**Determination of the pressure yielding a specified mean nearest-neighbour distance for Ga4As3P (P3m1)**

A mean nearest-neighbour distance of 2.4218 Å, within 0.0030 Å, was sought for Ga4As3P (P3m1) by varying the pressure. All runs were performed with PW91 in GPAW 26.7.0. Only the values 0, 1.5, 3, 4.5 and 6 GPa can be sampled in the calculations.

The first run, at 0 GPa, gave 2.4558 Å.

Because pressure usually brings the atoms closer together, a value that is too high indicates on which side the next setting should lie. Accordingly, 3 GPa was tried, with a result of 2.4234 Å. This result is within the tolerance, so the search was concluded.